The search covers 12 crystals that contain strontium and looks for a band gap of 2.69 eV within 0.10 eV. Each candidate is calculated in turn with PBE+D3 in CP2K.

Earlier calculations give the formation energy of each candidate:

| candidate | formation energy (eV/atom) |
|---|---|
| Sr2Zn4InTl (R-3m) | −0.19 |
| SrLi4Se2I2 (P4/mmm) | −1.46 |
| SrO (rock salt) | −2.80 |
| SrSbSe3 (R-3) | −0.79 |
| BaSr3Hg2Bi4 (Cm) | −0.67 |
| NaSrP (P-62m) | −0.88 |
| SrAl2In2 (Imm2) | −0.25 |
| Sr2InTlHg4 (R-3m) | −0.44 |
| SrCO3 (Pnma) | −2.31 |
| SrO (P6_3/mmc) | −2.72 |
| SrSn2PbO6 (I-42m) | −1.74 |
| SrAu2O4 (I4_1/a) | −1.19 |

For crystals that contain strontium, the band gap is mostly smaller where the formation energy is higher, according to earlier results. The next candidate is chosen on this basis. The search starts with SrAl2In2, whose band gap comes out as 0.00 eV. This is too low, so the next candidate has a lower formation energy: SrSn2PbO6, with −1.74 eV/atom. It gives 1.06 eV. Too low. A candidate with a lower formation energy is next, SrO (rock salt) (−2.80 eV/atom), which gives 3.27 eV. The linear estimate from the last two results is a formation energy of about −2.52 eV/atom. The closest candidate left is SrO (P6_3/mmc), at −2.72 eV/atom, which gives 2.64 eV. With this crystal the target 2.69 eV is met, and the search ends after four runs.